Which of 9 films that contain bismuth has a work function of 3.830 eV, to within 0.050 eV? To answer this, candidates are calculated one after another with PBE in VASP 6.6.1.

Values of the mean nearest-neighbour distance from earlier calculations are listed below for all candidates.

```
candidate      crystal structure                     film  mean nearest-neighbour distance (Å)
Ni3Bi4(001)                 C2/m                   16.6 Å                               2.6777
AlNiPdBi(100)             Pmn2_1                    8.3 Å                               2.5250
VAlBi(0001)               P3_112                    4.8 Å                               2.5619
NaBi(110)                 P4/mmm                   12.2 Å                               3.3737
Ba4BiSb(100)                I4mm                    5.3 Å                               3.5004
Ba2InBi(010)                Amm2                   10.6 Å                               3.3600
LaPb2Bi(111)                   –   9 Å, Pb at the surface                               3.3663
MnBi(10-10)            NiAs type                    3.7 Å                               2.8095
LaBi(001)                      –  10 Å, La at the surface                               3.2769
```

Since earlier results for films that contain bismuth show a smaller work function mostly where the mean nearest-neighbour distance is larger, the candidates are chosen with this in view.

Starting with AlNiPdBi(100), one obtains a work function of 4.339 eV.

This is too high, so a crystal with a larger mean nearest-neighbour distance is taken next. The choice is MnBi(10-10), with a mean nearest-neighbour distance of 2.8095 Å, and it gives 4.111 eV.

The last two results, joined by a straight line, point to a mean nearest-neighbour distance of about 3.1601 Å. Calculation for the nearest remaining candidate, LaBi(001) with 3.2769 Å, returns 3.605 eV.

On the basis of the results so far and the rule that guided the search, the wanted crystal should have a mean nearest-neighbour distance between 2.8095 Å and 3.2769 Å. None of the remaining untried candidates lies in that range, so the search ends here without a match. The closest result was that of LaBi(001), with 3.605 eV.